Biaxial strain in the (0001) plane required for a target band gap in AcN (wurtzite)

Which biaxial strain in the (0001) plane brings the band gap of AcN (wurtzite) to 0.38 eV, within 0.01 eV? r2SCAN calculations in VASP are made at several settings to find out. Runs are available only at -0.75, 0, +0.75 and +1.5 %.

The first run, at 0 %, gives 0.35 eV. Too low, but the direction is not yet known, so the next run is at -0.75 %. It gives 0.32 eV.

A linear estimate from the last two results puts the target near +0.75 %. The closest setting is +0.75 %, which gives 0.38 eV. This meets the target of 0.38 eV within the tolerance, and the search stops after three runs.